Target: an effective hole mass of 0.439 mₑ within 0.040 mₑ, among 12 crystals of four elements. Each candidate is calculated in turn with LDA in CP2K 2026.2. The crystal structures were relaxed beforehand with PBEsol.

For each candidate, the band gap from earlier calculations is as follows.

```
candidate      structure  band gap (eV)
Al2Ga3InN6          P3m1            1.2
Sc2AlInSe6            R3            0.6
CsMg2TlCl6         P-6m2            4.2
ScGaInN3            P3m1            1.4
Mg5Zn3Cd2Te10         Pm            1.2
Y3Sc2GaN6             Cm            0.3
Mg2GeS2O2             Cm            0.9
CaH12Br2O6          P321            4.3
Y2GaBN4             P3m1            0.7
YSc2Al2N5           C2/m            0.5
ScAl2Ga3N6          P3m1            2.6
AlGaInAs3           Imm2            0.3
```

Earlier results for crystals of four elements show that a larger band gap mostly goes with a larger effective hole mass. This guides the choice among the candidates.

For CaH12Br2O6, the first candidate, the effective hole mass is 1.286 mₑ.

Since the value is too high, the search moves to a smaller band gap: ScGaInN3 (1.4 eV), giving 0.657 mₑ.

By a straight line through the last two results, the target lies at a band gap of about 0.4 eV. YSc2Al2N5 (0.5 eV) is nearest and yields 0.419 mₑ.

The result is within the tolerance, and this crystal is the one sought.